Finding the thickness of a film with (100) faces that gives Ti2N (rutile) a chosen mean nearest-neighbour distance

This search concerns Ti2N (rutile). We want its mean nearest-neighbour distance to come to 2.070 Å, within 0.002 Å, by choosing the thickness of a film with (100) faces. Each setting is calculated with PET-OMat-S in UPET 0.3.1. The calculations can be done only at 5, 9.9, 14.9 and 19.8 Å.

The first setting tried is 5 Å. It yields 2.026 Å.

The first run sits at one end of the available settings. Its value is too low. Settings on one side remain to be tried. Next comes 14.9 Å, with a result of 2.064 Å.

The step went in the right direction. It was not large enough. At 19.8 Å we get 2.070 Å.

The value lies within the tolerance. We stop after three runs.